The target was a lattice parameter a of 3.298 Å for ZnCdO2 (P3m1), with a tolerance of 0.010 Å, and the setting to find was the pressure. All runs used PET-OMat-S+D3(BJ) in UPET. Runs were possible at 0, 5, 10 and 20 GPa and at no other settings.

At 0 GPa, the first result was 3.411 Å. With the result too high, I used the fact that pressure usually shortens the lattice parameters to pick the side of the next step. 5 GPa gave 3.353 Å.

A linear estimate from the previous two points gave about 9.7 GPa. I ran the nearest available setting, 10 GPa, which gave 3.300 Å. The result was within the tolerance, which ended the search after three runs.

For reference, these were all the runs, in the order they were done:

```
pressure (GPa)  a (Å)
0               3.411
5               3.353
10              3.300
```